Which of these 9 crystals of three elements has a mean nearest-neighbour distance of 1.9413 Å, within 0.0200 Å? We calculate the mean nearest-neighbour distance one candidate at a time with MACE-MPA-0 in MACE. For all candidates the mean atomic mass is known in advance:

```
candidate         mean atomic mass (u)
Sc3InN4 (R-3m)                    38.2
Ga7BAs8 (Pm)                      68.6
ZnSiP2 (P4/mmm)                   38.9
Cd4PbS5 (C2/m)                    81.7
TiVGe (P-62m)                     57.1
La3TaO7 (C222_1)                  64.5
Fe2TeSe (P-6m2)                   79.6
V3CN2 (Amm2)                      32.1
Ti3NbC4 (R-3m)                    35.6
```

In earlier results for crystals of three elements, the mean nearest-neighbour distance was mostly larger where the mean atomic mass was higher. This tells us which candidate to try next.

Starting with ZnSiP2, we get 2.6498 Å. That is too high, so the next pick has a lower mean atomic mass: V3CN2, at 32.1 u. It gives 1.9303 Å. So this crystal is the one we were looking for.